Locating a chosen substitution energy among indium-doped crystals that contain oxygen

Which of 9 indium-doped crystals that contain oxygen has a substitution energy of 4.371 eV, within 0.100 eV? To find out, the substitution energy is calculated with PET-OMat-S in UPET 0.3.1 for one candidate at a time.

For every candidate the change in volume per atom is already known from earlier calculations. The table below collects these values.

| candidate | crystal structure | defect | change in volume (%) |
|---|---|---|---|
| MgSiO3 | R-3 | In-doped, cell of 40 atoms | 4.75 |
| MgZnCd2O4 | P3m1 | In-doped, cell of 32 atoms | 0.08 |
| Hf2GeO6 | C222 | In-doped, cell of 36 atoms | 3.12 |
| TiRuO4 | Cmmm | In-doped, cell of 24 atoms | 3.24 |
| Mg3Zn2O5 | Immm | In-doped, cell of 50 atoms | 1.91 |
| ZnAlGaO4 | Imma | In-doped, cell of 28 atoms | 3.74 |
| ScAlO3 | R3c | In-doped, cell of 40 atoms | 4.04 |
| Sr4SnO6 | R-3c | In-doped, cell of 44 atoms | 0.16 |
| ZrNbO4 | P-4m2 | In-doped, cell of 24 atoms | 1.01 |

For indium-doped crystals that contain oxygen, earlier results link a larger change in volume per atom to a higher substitution energy in most cases. The choice of the next candidate follows this rule.

For In-doped MgZnCd2O4, the first candidate, the calculation gives -0.683 eV. Below the target as it is, this result calls for a crystal with a larger change in volume per atom. The choice falls on In-doped ScAlO3, with 4.04 %, which gives 4.418 eV. Since this falls within the tolerance, the search is complete and this crystal is the answer.